At which strain along [0001] under uniaxial stress does the Fermi velocity of PtSn (NiAs type) reach 10.90 ×10⁵ m/s, within 0.01 ×10⁵ m/s? Calculations with LAK in VASP 6.6.1 answer this. The crystal structures were relaxed beforehand with r2SCAN. We are restricted to runs at -1.5, -1, -0.5 and 0 %.

The first run, at 0 %, gives 10.85 ×10⁵ m/s.
Next comes -1 %, which gives 10.93 ×10⁵ m/s. It is chosen because the first run, made at the extreme setting, gave a value that was too low, so only settings on the opposite side are left to try.
A linear estimate based on the last two runs gives about -0.63 %. Running at the nearest setting, -0.5 %, yields 10.90 ×10⁵ m/s.
That result is close enough to 10.90 ×10⁵ m/s, and the search stops after three runs.